# Among crystals that contain chlorine: a crystal with a target formation energy

Among 9 crystals that contain chlorine, the one with a formation energy of −0.524 eV/atom, within 0.060 eV/atom, is sought. The formation energy is calculated for one candidate at a time, with MACE-MPA-0 in MACE.

Earlier calculations give the following values of mean nearest-neighbour distance for the candidates.

```
candidate    structure  mean nearest-neighbour distance (Å)
Ga3Fe3N4Cl4       Imm2                                 2.08
Cs2BrCl         P4/mmm                                 3.70
KNbNCl           P-6m2                                 2.49
Na3LiCl4         P-43m                                 2.55
CsRbAgBiCl6      F-43m                                 2.96
Tl2PdCl4        P4/mmm                                 2.64
AlCl3             R-3c                                 2.36
LaYBr3Cl3          P-6                                 2.93
CsTlCl3          Fm-3m                                 2.95
```

Earlier results for crystals that contain chlorine show that those with a larger mean nearest-neighbour distance mostly have a lower formation energy. This is used to guide the choice.

The search begins with Tl2PdCl4. It gives −0.945 eV/atom. The value is too low. The next candidate, KNbNCl, has a smaller mean nearest-neighbour distance (2.49 Å). For it, −0.533 eV/atom is obtained. With this crystal, the search is complete after two runs.